Search over strain along [100] under uniaxial stress for a target band gap in SiGeO4 (Cmmm)

The strain along [100] under uniaxial stress is sought at which SiGeO4 (Cmmm) has a band gap of 2.93 eV (tolerance 0.01 eV). Runs are done with PBEsol in GPAW. Runs can only be made at the following settings: -2, -1, 0, +1 and +2 %.

Starting at 0 %, the result is 2.82 eV.

The value falls short of the target. To establish which way to go, a run at +1 % follows. It gives 2.76 eV.

A straight line through the two latest points meets the target near −1.8 %, so −2 % is chosen. Result: 2.93 eV.

That meets the target of 2.93 eV within the set tolerance, so no further runs are needed.